**Matching a required ionisation energy within a set of films that contain silicon**

The search is for a crystal among 10 films that contain silicon whose ionisation energy is 6.7 eV within 0.2 eV. Calculations with optB88-vdW in SIESTA are done for one candidate at a time. Geometries were taken from a previous relaxation with PBE. The following table lists the previously calculated band gap of each candidate.

| candidate | crystal structure | film | band gap (eV) |
|---|---|---|---|
| SiGe5(010) | Imm2 | 18.2 Å, H-capped | 0.50 |
| Si2CN4(100) | Aea2 | 8.3 Å | 3.57 |
| SiGeO4(110) | C222_1 | 10.2 Å | 3.88 |
| MgSiN2(010) | Pna2_1 | 9.7 Å | 2.98 |
| SiO2(0001) | P3_121 | 7.4 Å | 3.58 |
| TiPtSi(110) | half-Heusler | 10.4 Å | 0.16 |
| ZrSiC2(11-20) | P6_3mc | 6.6 Å | 0.70 |
| ZnSiN2(11-20) | R3m | 6.1 Å | 1.49 |
| SiC(110) | zinc blende | 9.3 Å, H-capped | 2.19 |
| Si5Ge(11-20) | P3m1 | 7.8 Å, H-capped | 1.33 |

Since earlier results for films that contain silicon show that a higher ionisation energy is mostly found together with a larger band gap, the candidates were chosen accordingly.

For SiGeO4(110), taken as the first candidate, 8.6 eV is obtained.

As the result is above the target, SiC(110) was chosen next for its smaller band gap (2.19 eV). This gives 5.3 eV.

A linear estimate from the last two results places the target near a band gap of 2.91 eV. The closest remaining candidate is MgSiN2(010), at 2.98 eV, which gives 5.6 eV.

This is too low, so a crystal with a larger band gap is taken next: SiO2(0001), with a band gap of 3.58 eV. It gives 8.7 eV.

A straight line through the last two results puts the target at a band gap of about 3.19 eV. Of the remaining candidates, Si2CN4(100) comes nearest (3.57 eV), and it gives 6.7 eV.

This crystal meets the tolerance and is the one that was looked for.